**A search of crystals of space group P-3m1 for a given density**

Task: find which of 12 crystals of space group P-3m1 has a density of 4.935 g/cm³, within 0.200 g/cm³. Density is calculated one candidate at a time with PET-MAD-S 1.6 in UPET.

Each candidate's mean atomic mass is known in advance:

| candidate | mean atomic mass (u) |
|---|---|
| Al2CuPt | 78.1 |
| SrMg2P2 | 39.6 |
| Ba2MgF6 | 45.9 |
| CuAuPd2Sn2 | 118.5 |
| Sc2InN3 | 41.1 |
| CdSn2Te3 | 122.1 |
| Al2GaCl9 | 36.9 |
| SiGe5 | 65.2 |
| Ba2NbSbSe6 | 96.3 |
| Sc2GaInSe6 | 74.8 |
| Rb4TaGaF12 | 45.6 |
| Lu2Ge2O5 | 63.9 |

Earlier results for crystals of space group P-3m1 mostly pair a higher mean atomic mass with a higher density. The next candidate is chosen on that basis.

The search starts with Al2GaCl9: density is 2.396 g/cm³. The result is below target. Next is SiGe5, with a higher mean atomic mass of 65.2 u, giving 4.832 g/cm³. The result lies within the tolerance, so the search stops at this crystal.